Crystals of space group R3m that contain tellurium: screening by minimum direct gap

This entry searches 12 crystals of space group R3m that contain tellurium for a minimum direct gap of 0.249 eV within 0.050 eV. Each candidate is calculated in turn with optB86b-vdW in VASP. The candidates and their mean atomic masses, known in advance:

| candidate | mean atomic mass (u) |
|---|---|
| Ga2TeSe | 86.5 |
| SnBiSbTe4 | 137.1 |
| MoTeSe | 100.8 |
| Al2TeSe | 65.1 |
| Ge2TeS | 76.2 |
| InTe | 121.2 |
| ZnSnTe2 | 109.8 |
| MoTeS | 85.2 |
| InBiTeSe2 | 121.9 |
| WTeS | 114.5 |
| Bi4Te3S3 | 131.5 |
| La4Te3S3 | 103.5 |

The candidates are crystals of space group R3m that contain tellurium. Earlier results for crystals of space group R3m that contain tellurium indicate that a higher mean atomic mass mostly comes with a smaller minimum direct gap, and this guides which candidate is tried.

1. A first calculation for ZnSnTe2 yields 0.584 eV.
2. Above target, so a higher mean atomic mass is needed. InBiTeSe2, at 121.9 u, gives 0.488 eV.
3. The result exceeds the target. Next is Bi4Te3S3, whose mean atomic mass is higher at 131.5 u, and it gives 0.320 eV.
4. A straight line through the last two results puts the target at a mean atomic mass of about 135.6 u. SnBiSbTe4 comes nearest among those left (137.1 u) and gives 0.243 eV.

This crystal is the one that was looked for. No further candidates are checked.